This part concerns Sr2Y2P2C (P-6m2). Using PET-MAD-S 1.6 calculations in UPET 0.3.1, I search for the strain along [1-100] under uniaxial stress at which its volume per atom is 27.10 Å³, give or take 0.03 Å³. Runs are possible only at -1.5, 0, +1.5 and +3 %, so the answer has to come from these settings.

I started at 0 %, which gives 27.16 Å³. The value so far was too high. Since stretching a crystal usually gives it more volume, I moved to -1.5 %, on the side this points to, and obtained 27.03 Å³. I found no setting that works. The target of 27.10 Å³ falls between the results for -1.5 % and 0 %, and there is no available setting between these two. Both results miss the tolerance. The closest is 0 %, at 27.16 Å³. Interpolating linearly, I estimate that the target would be reached at about -0.7 %.